Picking one of the crystals of space group Pm-3m by its maximum zone-centre phonon frequency without LO shift

Among 12 crystals of space group Pm-3m, we are looking for one whose maximum zone-centre phonon frequency without LO shift is 130 cm⁻¹, to within 20 cm⁻¹. Each candidate is calculated in turn with PBEsol in the unnamed code. Earlier calculations provide the bulk modulus of every candidate, as listed here.

```
candidate  bulk modulus (GPa)
Ti4CN3                  294.6
Ti3CdC                  158.5
ZrV3C4                  285.3
Ca3GaO                   54.8
NbO                     264.2
Y3InO                    89.8
Sr3NiO4                 101.9
Ta3NbC4                 339.1
Y3AlO                    91.5
Ba3MgO                   29.6
Y3GaO                    93.0
SnPb3O                   61.2
```

Earlier results for crystals of space group Pm-3m show that those with a higher bulk modulus mostly have a higher maximum zone-centre phonon frequency without LO shift as well. We use this to guide the choice among the candidates.

We begin with Y3AlO, which gives 431 cm⁻¹. The value lies above the target, so we turn to Ba3MgO, whose bulk modulus of 29.6 GPa is lower. It comes out at 138 cm⁻¹. This crystal matches the target of 130 cm⁻¹, so the search ends after two runs.